The question here is which of 9 crystals that contain sulfur has a volume per atom of 17.2 Å³, within 0.6 Å³. The volume per atom is calculated with r2SCAN in the unnamed code, one candidate at a time.

The table below gives the mean atomic mass of every candidate, which is known beforehand.

| candidate | mean atomic mass (u) |
|---|---|
| BaS (zinc blende) | 85 |
| RbZn4S3 (P4/mmm) | 55 |
| Mg2SO (P4/mmm) | 24 |
| CaPb3S4 (Pm-3m) | 99 |
| CdHgS2 (R3m) | 94 |
| GeS2 (P4_2/nmc) | 46 |
| PbS (P6_3/mmc) | 120 |
| ZnS (P3m1) | 49 |
| SnSeS (P3m1) | 77 |

Earlier results for crystals that contain sulfur show that those with a higher mean atomic mass mostly have a larger volume per atom. This guides the choice of the next candidate. We start with BaS. Its volume per atom is 43.6 Å³. The result lies above the target, so the search moves to a lower mean atomic mass. Mg2SO, at 24 u, gives 13.8 Å³. The value lies below the target. The next candidate, GeS2, has a higher mean atomic mass of 46 u and yields 23.1 Å³. No candidate was found. Going by the results collected and the rule used to choose candidates, a crystal that meets the target would have a mean atomic mass between 24 u and 46 u. None of the candidates still untried falls there. The best result, 13.8 Å³, belongs to Mg2SO.